### Selecting among crystals of four elements by minimum direct gap

This section looks for one among 14 crystals of four elements with a minimum direct gap of 0.40 eV, within 0.10 eV. Candidates are calculated one at a time with PBE in VASP. Earlier calculations give the volume per atom for every candidate. They are listed below.

```
candidate	structure	volume per atom (Å³)
Al6GaBN8	P-42m	10.12
Y2Hf2InN5	R-3m	14.45
AlGaSbAs	P3m1	26.84
NaLiNb2O6	Cmmm	11.86
Sc3AlGa2N6	P3m1	13.01
LuGaIn2O6	R3	12.52
Li4InAg3S4	P-43m	19.73
Cd8TeSe3S4	Pm	28.62
Na6BrClO2	P4/mmm	19.15
La2BeSnO6	R-3	12.07
Zn2BeTeS2	Imm2	20.99
LaHf2CuO6	P4/mmm	13.67
ZnCdSeS	Pmm2	24.72
LuYAl2O6	I-42m	10.13
```

The choice is guided by earlier results. For crystals of four elements, those with a larger volume per atom mostly show a smaller minimum direct gap. The first calculation is for Al6GaBN8. Its minimum direct gap is 3.28 eV. The value is too high. So the search moves to a larger volume per atom. The next candidate is ZnCdSeS (24.72 Å³), which gives 0.88 eV. A straight line through the last two results puts the target at a volume per atom of about 27.64 Å³. Of the candidates left, AlGaSbAs comes nearest, at 26.84 Å³. It gives 0.15 eV. The search ended without a match. From the results so far and the search rule, the wanted crystal should have a volume per atom between 24.72 Å³ and 26.84 Å³. None of the untried candidates lies in that range. The closest result was that of AlGaSbAs, with 0.15 eV.